Our aim is a uniaxial stress of 0.50 GPa for Zn2SiGeSe6 (R3), within 0.05 GPa. The setting to vary is the strain along [0001] under uniaxial stress, and each run is an rVV10 calculation in the unnamed plane-wave code. Runs can be done at -1.5, -0.75, +0.75 and +1.5 %, but not at any setting in between or beyond.

A first calculation at +0.75 % yields 0.26 GPa.

Physics helps here: more stretching needs more tensile stress. As the current value is too low, we move to +1.5 %. The result is 0.50 GPa.

That is close enough to the target of 0.50 GPa, so the search ends after two runs.